Here we search for the biaxial strain in the (0001) plane that gives Al3GaO6 (R-3) a minimum direct gap of 6.5 eV, within 0.1 eV, using HSE06@PBE in GPAW. The crystal structures were relaxed beforehand with another method, PBEsol. Keep in mind that runs can be done at -2, -1, 0, +1 and +2 % and nowhere in between.

A first run at +2 % gives 6.2 eV.
The first result, taken at an end of the range, was too low. That leaves settings on one side only, so we go on with +1 %, which yields 6.5 eV.
That is close enough to the target of 6.5 eV, and we are done after two runs.